### Finding a crystal with a set ionisation energy among films that contain aluminium

Target: an ionisation energy of 4.45 eV, within 0.06 eV. Candidates: 9 films that contain aluminium. Each is calculated in turn with PBEsol+D3(BJ) in VASP 6.6.1. Before these calculations, all structures were relaxed with PBEsol.

Earlier calculations give the band gap for every candidate. The table lists them.

```
candidate,crystal structure,film,band gap (eV)
GaAlAs2(010),Pmc2_1,13.8 Å,1.18
Al2Ga2In2Sb3As3(10-10),–,"7 Å, Sb at the surface",0.15
AlGaInP3(11-20),P3m1,4.0 Å,1.91
AlGaAsN(11-20),P3m1,10.6 Å,0.30
AlGa3In2As6(10-10),P31m,6.1 Å,0.76
AlGaInAs3(10-10),–,"7 Å, As at the surface",0.88
AlN(10-10),wurtzite,8.1 Å,2.54
Al3InSb3As(11-20),R3m,4.3 Å,0.83
AlBN2(11-20),P3m1,10.0 Å,2.61
```

Guide for the search: earlier results for films that contain aluminium. In these, the ionisation energy is mostly higher where the band gap is larger.

The first candidate is AlGaInP3(11-20). Its ionisation energy comes out as 5.68 eV. The value lies above the target. So the next candidate should have a smaller band gap. Al2Ga2In2Sb3As3(10-10) is chosen, at 0.15 eV. Its result is 4.06 eV. The last two results define a straight line. It reaches the target near a band gap of 0.57 eV. AlGa3In2As6(10-10) is the nearest candidate left, at 0.76 eV. It gives 5.20 eV. The target should lie near a band gap of 0.36 eV, by a straight line through the last two results. AlGaAsN(11-20) has 0.30 eV, the nearest value left. The calculation gives 4.48 eV. The calculation for AlGaAsN(11-20) gives 4.48 eV. The target is met after four runs.